### Strain along [1-100] under uniaxial stress at which MgCd2Hg3Se6 (P3m1) attains the wanted volume per atom

The strain along [1-100] under uniaxial stress at which the volume per atom of MgCd2Hg3Se6 (P3m1) reaches 28.371 Å³ within 0.010 Å³ is sought. It is determined by PBEsol calculations with VASP 6.6.1. Results can be obtained at 0, +1, +2 and +3 % and at no intermediate or additional settings.

The first run, at 0 %, gives 28.274 Å³. It is known that stretching a crystal usually gives it more volume. With the current value too low, +1 % was therefore chosen next, and 28.339 Å³ was obtained. The last step went the right way but not far enough, so +2 % is tried next. It gives 28.409 Å³. No setting meets the target. The target of 28.371 Å³ lies between the results for the neighbouring settings +1 % and +2 %, but neither result is within the tolerance. The closest is +1 %, with 28.339 Å³. A straight-line interpolation between the two reaches the target at about +1.5 %.